**Screening crystals with the zinc-blende structure by lattice parameter a**

Among 11 crystals with the zinc-blende structure, we seek one with a lattice parameter a of 6.13 Å within 0.05 Å. The calculations use r2SCAN as implemented in VASP, one candidate at a time.

Each candidate is listed with its known mean atomic mass.

```
candidate  mean atomic mass (u)
MnO                          35
GaAs                         72
InP                          73
PtTe                        161
GaP                          50
SiSe                         54
GaN                          42
NbAs                         84
TaO                          98
BeTe                         68
GaSb                         96
```

Previous results on crystals with the zinc-blende structure indicate that the lattice parameter a is mostly larger where the mean atomic mass is higher. The search relies on this trend.

Our first candidate, BeTe, yields 5.67 Å.

The result undershoots. A higher mean atomic mass should help, so we take GaSb (96 u). It returns 6.13 Å.

With this result inside the tolerance, the search identifies this crystal and stops.